Our goal was a mean nearest-neighbour distance of 1.7725 Å, within 0.0009 Å, for W2SO9 (Cmmm). The question was which pressure gave this, and we found out by calculation with SevenNet-l3i5 in SevenNet 0.13.0. We could only run calculations at 0, 1.5, 3 and 6 GPa, so we limited the search to these settings.

At 0 GPa, the first calculation gave 1.7897 Å. We were too high at this stage. Since pressure usually brings the atoms closer together, we moved to 1.5 GPa, on the side that should correct this. That run gave 1.7850 Å. We drew a straight line through the last two results. It crossed the target at about 5.5 GPa, so we ran the nearest available setting, 6 GPa, and got 1.7723 Å. This met the target of 1.7725 Å within the tolerance, so we stopped.